## Minimum direct gap of ScAl2InN4 (P3m1) as a function of biaxial strain in the (10-10) plane

For ScAl2InN4 (P3m1), the biaxial strain in the (10-10) plane is sought at which the minimum direct gap equals 1.38 eV, within 0.01 eV. Calculations with PBE, carried out in CP2K, provide the answer. Calculations can be performed only at the following settings: -1, 0, +1 and +2 %.

At 0 %, the starting point, the result is 1.61 eV. This is too high. Since a single run does not show in which direction to proceed, a second run is made at +2 %. It gives 1.38 eV. The target is reached at +2 %, with 1.38 eV. A total of two runs was needed.